**Selecting a crystal from the crystals of space group P4/mmm by its Young's modulus**

The aim was to identify, among 8 crystals of space group P4/mmm, a crystal whose Young's modulus is 76.24 GPa to within 10.00 GPa, with each candidate calculated in turn by PET-OMAD-S in UPET 0.3.1.

For each candidate, the table below gives the mean nearest-neighbour distance obtained in earlier calculations.

\begin{tabular}{lr}
\hline
candidate & mean nearest-neighbour distance (Å) \\
\hline
MgHgS2 & 2.6660 \\
Tl2IBr & 3.3657 \\
Cs4SnPbCl12 & 2.7586 \\
Mg2GePBr3 & 2.7000 \\
HfNb2N3 & 2.1684 \\
CsRbF2 & 2.8940 \\
ScAlN2 & 2.1430 \\
WMoS6 & 2.3157 \\
\hline
\end{tabular}

For crystals of space group P4/mmm, earlier results indicate that the Young's modulus is mostly lower where the mean nearest-neighbour distance is larger. We use this to guide the choice. A first calculation for Cs4SnPbCl12 gives 15.14 GPa. Since the result falls short of the target, we moved to a smaller mean nearest-neighbour distance and calculated MgHgS2 (2.6660 Å), obtaining 88.07 GPa. A linear estimate from the last two results places the target near a mean nearest-neighbour distance of 2.6810 Å. The closest remaining candidate is Mg2GePBr3, with 2.7000 Å. It gives 72.14 GPa. Since this lies within the tolerance, this crystal is the one that was looked for, and three runs were needed in all.